The aim is to find which of 10 crystals with the zinc-blende structure has a Fermi velocity of 4.4 ×10⁵ m/s, within 0.3 ×10⁵ m/s. The Fermi velocity is calculated for one candidate at a time with PBE in VASP.

Each candidate's mean atomic mass is known beforehand and is given in the table below.

```json
[
  {"candidate": "CuO", "mean atomic mass (u)": 39.77},
  {"candidate": "PdSi", "mean atomic mass (u)": 67.25},
  {"candidate": "CrSe", "mean atomic mass (u)": 65.48},
  {"candidate": "PtSi", "mean atomic mass (u)": 111.58},
  {"candidate": "InS", "mean atomic mass (u)": 73.44},
  {"candidate": "NiSi", "mean atomic mass (u)": 43.39},
  {"candidate": "NbC", "mean atomic mass (u)": 52.46},
  {"candidate": "SnPb", "mean atomic mass (u)": 162.95},
  {"candidate": "VN", "mean atomic mass (u)": 32.47},
  {"candidate": "RhGe", "mean atomic mass (u)": 87.77}
]
```

Among crystals with the zinc-blende structure, a higher mean atomic mass has mostly gone with a higher Fermi velocity in earlier results. The choice of candidates follows this trend.

The search starts with VN, which gives 2.5 ×10⁵ m/s.

Since the value is below the target, a crystal with a higher mean atomic mass is chosen next. This is CrSe (65.48 u), which gives 4.2 ×10⁵ m/s.

This crystal is the one that was looked for, and the search ends here.